Which of the silicon-doped crystals that contain arsenic has the wanted substitution energy

The task is to find, among 11 silicon-doped crystals that contain arsenic, a crystal with a substitution energy of -0.675 eV. The tolerance is 0.090 eV. The calculations use PBE in VASP 6.6.1, one candidate at a time. For each candidate, earlier calculations provide the change in volume per atom. The table collects these values.

```
candidate,crystal structure,defect,change in volume (%)
Cu6As2P3Br3,R3,"Si-doped, cell of 28 atoms",0.7
In2AsP,P-4m2,"Si-doped, cell of 32 atoms",-0.4
GaAl3As4,P2/m,"Si-doped, cell of 32 atoms",-0.1
B2SbAs,R3m,"Si-doped, cell of 28 atoms",-2.8
CdPt5As,P4/mmm,"Si-doped, cell of 28 atoms",-0.8
Ga6AsP5,R3,"Si-doped, cell of 24 atoms",-0.4
B6As,R-3m,"Si-doped, cell of 28 atoms",3.9
AlIn2As3,I-4m2,"Si-doped, cell of 30 atoms",0.5
AlIn5Sb4As2,P3m1,"Si-doped, cell of 48 atoms",-1.2
Ga4Sb3As,R3m,"Si-doped, cell of 32 atoms",-0.6
Al4Sb2AsP,R3m,"Si-doped, cell of 32 atoms",0.4
```

Within silicon-doped crystals that contain arsenic, crystals with a larger change in volume per atom mostly show a higher substitution energy. This comes from earlier results. It guides which candidate we try.

1. The first candidate is Si-doped Ga6AsP5. Its substitution energy comes out at 1.353 eV.
2. This is above the target. A smaller change in volume per atom should help. Si-doped AlIn5Sb4As2 has a change in volume per atom of -1.2 %, and its result is 0.878 eV.
3. This result is too high. A crystal with a smaller change in volume per atom is tried next. That is Si-doped B2SbAs, with a change in volume per atom of -2.8 %. It gives -0.630 eV.

This crystal meets the target within the tolerance. No further candidates are needed.